The task is to find, among 11 crystals of space group I4/mmm, a crystal with a mean nearest-neighbour distance of 1.99 Å, give or take 0.02 Å. We compute the candidates one by one with HSE06 in VASP. Each candidate's mean atomic mass is given here:

| candidate | mean atomic mass (u) |
|---|---|
| MgGe2SeS2 | 52.11 |
| Ca2GeO4 | 30.97 |
| Rb2K2Br2O | 60.71 |
| Ca2ZrO4 | 33.63 |
| Ca2HfO4 | 46.09 |
| MgPb2SeS2 | 96.97 |
| NbAl3 | 43.46 |
| MgSn2SeS2 | 67.47 |
| Rb2Li2Br2O | 51.52 |
| Al3W | 66.20 |
| NbSi2 | 49.69 |

Earlier results show a trend for crystals of space group I4/mmm. A higher mean atomic mass usually comes with a larger mean nearest-neighbour distance. We choose candidates with this in mind.

First candidate: Al3W, with 2.69 Å. Since the result is too high, the next candidate has a lower mean atomic mass: Ca2GeO4, at 30.97 u, giving 1.99 Å. So Ca2GeO4 is the answer, with 1.99 Å. It took two runs.